At which share of Ga replaced by Al does the band gap of GaInTeSe (single layer) come to 0.461 eV? The tolerance is 0.004 eV. Runs are done with PBEsol in Quantum ESPRESSO. Calculations can be done for 0, 33.3, 66.7 and 100 % and for no other settings.

The first run is at 33.3 %. It gives 0.483 eV.

This is too high. One run does not show which way to go, so a second run is made at 100 %. It gives 0.544 eV.

A straight line through the last two runs reaches the target at about 9 %. The nearest available setting is 0 %. It gives 0.463 eV.

0 % gives 0.463 eV, which meets the target. Three runs were needed.